It is to be determined at which pressure the mean nearest-neighbour distance of Be2PtRu (P4/mmm) is 2.3735 Å, with a tolerance of 0.0010 Å. PBEsol calculations in VASP are used for this. The runs are limited to 0, 2, 4, 6 and 8 GPa, and no other settings can be calculated.

A first run was made at 0 GPa, giving 2.3986 Å. It is known that pressure usually brings the atoms closer together. As the current value is too high, 2 GPa is chosen for the next run, and a value of 2.3920 Å is obtained.

Drawing a straight line through the last two results gives about 7.6 GPa for the target. At 8 GPa, the nearest setting available, 2.3738 Å was found. The result lies within the tolerance of the target, and no further runs are made. In total, three runs were required.